## Which of the films that contain sulfur has the desired electron affinity?

The task is to find, among 13 films that contain sulfur, one whose electron affinity equals 4.242 eV to within 0.100 eV. Candidates are calculated one after another with HSE06, using the unnamed code. Relaxation of the crystal structures preceded these calculations and was carried out with r2SCAN.

Previous calculations have established the band gap of all the candidates, which are summarised in the table below.

```
candidate	crystal structure	film	band gap (eV)
Hg3TeS2(11-20)	P3m1	6.6 Å	1.5
In4CdSb4S(11-20)	R3m	4.5 Å	1.8
In3BiS6(010)	P2_1/m	5.8 Å	1.5
Zn3Hg2SeS4(11-20)	R3m	4.0 Å	2.9
KYS2(11-20)	R-3m	8.1 Å	3.5
CuSiAsS(11-20)	R3m	9.4 Å	1.0
BaTiAg2S4(010)	I222	10.5 Å	1.7
Cu2GeS3(100)	Imm2	3.7 Å	1.9
InBiS2(010)	P2_1/m	11.1 Å	0.9
CuSbS2(100)	Pnma	12.0 Å	0.9
Ga4CdBi4S(010)	R3m	6.6 Å	0.7
CsCrS2(11-20)	R-3m	7.3 Å	1.6
HgGeS(11-20)	P3m1	7.1 Å	1.5
```

Earlier results for films that contain sulfur show that those with a larger band gap mostly have a smaller electron affinity, and this guides the choice among the candidates.

The first calculation, for Zn3Hg2SeS4(11-20), yields 3.515 eV.

Since the value is too low, the next candidate should have a smaller band gap. In4CdSb4S(11-20), with 1.8 eV, gives 3.482 eV.

The outcome for In4CdSb4S(11-20) runs against the rule of thumb and takes the value away from the target. Other factors besides the band gap must play a part, and the search continues. With the value below the target, InBiS2(010) is chosen for its smaller band gap of 0.9 eV. Its result is 4.525 eV.

The target should lie near a band gap of 1.1 eV, by a straight line through the last two results. CuSiAsS(11-20) has 1.0 eV, the nearest value left. The calculation gives 4.711 eV.

Here the rule of thumb fails: CuSiAsS(11-20) moves the result away from the target, showing that the band gap does not tell the whole story. The search carries on. With the value above the target, Hg3TeS2(11-20) is chosen for its larger band gap of 1.5 eV. Its result is 4.261 eV.

That matches the target of 4.242 eV, so this crystal is the one being looked for.